This search looks for the strain along [1-100] under uniaxial stress that brings the mean nearest-neighbour distance of AlIn3As2P2 (R3m) to 2.5470 Å within 0.0009 Å, using CP2K 2026.2 with PBE. Only the following settings are available for runs: -1.5, -0.75, 0, +0.75 and +1.5 %.

The first run, at +0.75 %, gives 2.5536 Å. Running 0 % next gives 2.5527 Å. This setting was chosen because the value was too high and stretching a crystal usually moves its atoms apart.

That moved in the right direction, though not far enough. The next run is at -0.75 %, further on, and gives 2.5487 Å. We keep going the same way, now to -1.5 %, since the last step did not reach the target. The result is 2.5441 Å. No available setting meets the target. Neighbouring settings -1.5 % and -0.75 % bracket 2.5470 Å, yet both results fall outside the tolerance. Of the two, -0.75 % comes closest at 2.5487 Å, and linear interpolation puts the target near -1.03 %.